The goal was to find, among 10 crystals of space group P-6m2, a crystal with a volume per atom of 15.305 Å³, give or take 0.800 Å³. Candidates were calculated one by one with rev-vdW-DF2 in VASP 6.6.1. The mean atomic mass was already known for every candidate, as the table below lists.

| candidate | mean atomic mass (u) |
|---|---|
| NbMoTe4 | 117 |
| TiReSe2S2 | 76 |
| NbWP2Cl2 | 68 |
| InB3N4 | 25 |
| CuAgSi4N6 | 31 |
| WSeO | 93 |
| CdSiN2 | 42 |
| Ge3SnBr8 | 81 |
| CdPbS2 | 96 |
| TiAlGeN | 40 |

The choice of candidates drew on a pattern seen earlier in crystals of space group P-6m2: where the mean atomic mass was higher, the volume per atom was mostly larger as well.

NbMoTe4 was calculated first. Its volume per atom came to 25.871 Å³.

That was too high, so the next candidate had a lower mean atomic mass: TiReSe2S2, with 76 u. It gave 19.820 Å³.

A linear estimate from the last two results pointed to a mean atomic mass of roughly 45 u. The closest candidate left was CdSiN2 (42 u), which gave 14.761 Å³.

That was close enough to 15.305 Å³, so this crystal was the one the search had been looking for. It took three runs.